# Data on ScAu2BiO4 (P-3m1): strain normal to the plane versus biaxial strain in the (0001) plane

At which biaxial strain in the (0001) plane does the strain normal to the plane of ScAu2BiO4 (P-3m1) come to -1.08 %, within 0.10 %? The question was answered with PBEsol calculations carried out in Quantum ESPRESSO 7.5. Runs are available at -1.5, -0.75, +0.75 and +1.5 % and at no other settings, which means the setting in question can only be one of these.

The search begins at +0.75 %, where the result is -0.58 %. It is known that a crystal that is stretched in a plane usually gets thinner across it. With the current value too high, this pointed the search toward +1.5 %, and the run there gave -1.15 %. This satisfies the tolerance, and the search is complete.